This entry records a search among 14 crystals of 5 elements for one with a band gap of 2.1 eV, within 0.1 eV. Candidates are calculated one after another with RPBE, using Quantum ESPRESSO 7.5. The geometries come from an earlier relaxation with PBEsol.

For each candidate, the mean atomic mass is known in advance:

| candidate | structure | mean atomic mass (u) |
|---|---|---|
| LaScTaNbO8 | Cm | 48.8 |
| KH2BrCl2O | Pc | 29.7 |
| Hf2Ti4SiGeO16 | I222 | 37.7 |
| BaSrMnWO6 | R-3m | 56.0 |
| Zn2CdHgTe2Se2 | Pmm2 | 107.1 |
| BaSrZrSnO6 | P4/mmm | 53.1 |
| HfSiGeSnO8 | I-4 | 43.8 |
| SnPb3TeSe2S | Pmm2 | 132.2 |
| ZrHfTi2Si4Ge4 | C2 | 64.0 |
| BaSrMnWO6 | F-43m | 56.0 |
| Zn2Cd2TeSe2S | P3m1 | 84.1 |
| SrZrSnPbO6 | P4/mmm | 60.1 |
| Ge3SnTeSe2S | Pmm2 | 81.8 |
| Mg2Zn2Te2SeS | Pm | 68.2 |

The choice is guided by earlier results for crystals of 5 elements: in these, the band gap is mostly smaller where the mean atomic mass is higher.

The first calculation, for SnPb3TeSe2S, gives a band gap of 0.0 eV.

Too low, so Zn2Cd2TeSe2S is chosen next for its lower mean atomic mass of 84.1 u. Its result is 0.6 eV.

The value is below the target. The next candidate has a lower mean atomic mass: BaSrZrSnO6, at 53.1 u, which gives 2.2 eV.

This is the crystal that matches 2.1 eV, so the search finishes here.